Matching a mean nearest-neighbour distance specification within crystals of four elements

To find which of 8 crystals of four elements reaches a mean nearest-neighbour distance of 2.353 Å (within 0.030 Å), candidates were run one by one with PBEsol in VASP. The mean atomic mass of every candidate is already known and is listed below.

| candidate | structure | mean atomic mass (u) |
|---|---|---|
| TaNbRuN3 | Amm2 | 69 |
| ScGa2B3N6 | Cm | 25 |
| NaAg2BiTe4 | I-42m | 120 |
| MgAlGaO4 | Cm | 26 |
| MgGa2GeN4 | Pmm2 | 37 |
| Y2GaIn2N5 | R-3m | 55 |
| In2Ag2Te3S | C2 | 108 |
| AlTlCO | P6_3mc | 65 |

Guided by earlier results for crystals of four elements, where a higher mean atomic mass mostly came with a larger mean nearest-neighbour distance, the search picks candidates accordingly.

A first calculation for ScGa2B3N6 returns 1.665 Å. Next, In2Ag2Te3S, picked for its higher mean atomic mass of 108 u because the last value was too low. It returns 2.597 Å. That is too high, so a crystal with a lower mean atomic mass is next: TaNbRuN3, with a mean atomic mass of 69 u. It gives 2.149 Å. After three runs, the search ends without a candidate. The guiding rule and the data collected place the required mean atomic mass between 69 u and 108 u, and no remaining untried candidate lies there. Closest result: TaNbRuN3, with 2.149 Å.